### Searching crystals of three elements for a given transverse speed of sound

We have 13 crystals of three elements and want the one whose transverse speed of sound is 2.8 km/s, give or take 0.1 km/s. Using PET-OMat-S in UPET, we compute the transverse speed of sound candidate by candidate. We start from known values. Earlier calculations give the following volumes per atom:

```
candidate  structure  volume per atom (Å³)
ZrNiH2          Cmmm                  8.95
NiRuSi2         P2_1                 12.25
LaMnPb2       I4/mmm                 27.74
TiNi4As2    P4_2/mnm                 12.91
HfCrC           P3m1                 12.98
TiW5N6          C2/m                 10.76
NiPd2Pt         Pmm2                 14.36
TiVW2           P2/m                 15.51
Co2NiPd2         R3m                 12.81
VGeN2           R-3m                 10.31
MnFeCo2       P4/mmm                 11.71
MnCrTe2       P4/mmm                 23.64
In3CuSn           Cm                 23.94
```

Earlier results for crystals of three elements show that those with a larger volume per atom mostly have a lower transverse speed of sound. We use this to guide the choice. The first candidate, TiVW2, comes out at 2.0 km/s. Too low, so we move to a smaller volume per atom and try VGeN2 (10.31 Å³), which gives 4.2 km/s. A straight line through the last two results puts the target at a volume per atom of about 13.62 Å³. Of those left, HfCrC comes nearest (12.98 Å³), and it gives 2.5 km/s. A linear estimate from the last two results points to a volume per atom of roughly 12.51 Å³. The closest remaining candidate is NiRuSi2, at 12.25 Å³, which gives 3.6 km/s. Too high, so we move to a larger volume per atom and try TiNi4As2 (12.91 Å³), which gives 2.6 km/s. The value is too low. Going to a smaller volume per atom, the next candidate is Co2NiPd2 at 12.81 Å³, giving 2.7 km/s. This crystal meets the target, and we stop after six runs.